This entry documents a search among 10 crystals that contain nickel for a bulk modulus of 121 GPa (tolerance 3 GPa), evaluating candidates individually with PET-OMAD-S in UPET. The table below lists, for each candidate, the volume per atom obtained in earlier calculations.

| candidate | structure | volume per atom (Å³) |
|---|---|---|
| ZrInNi2 | Heusler | 15.121 |
| Al4Ni3Pt | Im-3m | 12.522 |
| Hf4Ni4Ge3Sn | P-43m | 16.759 |
| AlNi | R-3m | 12.223 |
| Hf4Ni4GeSn3 | P-43m | 17.839 |
| Al2NiCu | Heusler | 12.229 |
| NiRu | P4/mmm | 11.933 |
| Ga3NiRu2 | P-3m1 | 12.851 |
| NiAs2 | Pa-3 | 15.594 |
| HfNiSn | half-Heusler | 18.386 |

The choice of candidate is guided by earlier results for crystals that contain nickel: where the volume per atom is larger, the bulk modulus is mostly lower.

Calculated first, ZrInNi2 has a bulk modulus of 144 GPa. To bring the result down, a crystal with a larger volume per atom is chosen, namely Hf4Ni4Ge3Sn at 16.759 Å³, and it yields 140 GPa. As the result exceeds the target, the next candidate should have a larger volume per atom. Hf4Ni4GeSn3, with 17.839 Å³, yields 132 GPa. The value is above the target. Next comes a crystal with a larger volume per atom: HfNiSn, at 18.386 Å³. Its result is 123 GPa. After four runs, HfNiSn is found to meet the target, with 123 GPa.